The goal is a mean nearest-neighbour distance of 2.7742 Å for TaMo (Cmmm), with a tolerance of 0.0010 Å, and the setting we vary is the biaxial strain in the (100) plane. Each run is a PBE calculation in CP2K 2026.2. We can only run the calculation at a fixed set of settings, namely 0, +0.75, +1.5 and +2.25 %.

At 0 %, the first calculation comes out at 2.7591 Å. The current value is too low. It is known that stretching a crystal usually moves its atoms apart. Following that, the next setting is +1.5 %, with a result of 2.7746 Å. This is close enough to the target of 2.7742 Å, and we can stop.